Which pressure gives AuSb2 (Pa-3) a volume per atom of 23.2 Å³? A result within 0.2 Å³ counts as a hit. Runs are made with PET-OMAD-S in UPET. The calculations can be done only at 0, 2, 4 and 8 GPa.

We begin with 8 GPa. This gives 22.9 Å³. So far the result is too low. Since pressure lowers the volume per atom, we move to 4 GPa. The result is 23.7 Å³. The settings 4 GPa and 8 GPa are neighbours. The target of 23.2 Å³ lies between their results. Neither result is within the tolerance. The closer one is 8 GPa, with 22.9 Å³. A straight line between the two results reaches 23.2 Å³ at about 6.5 GPa.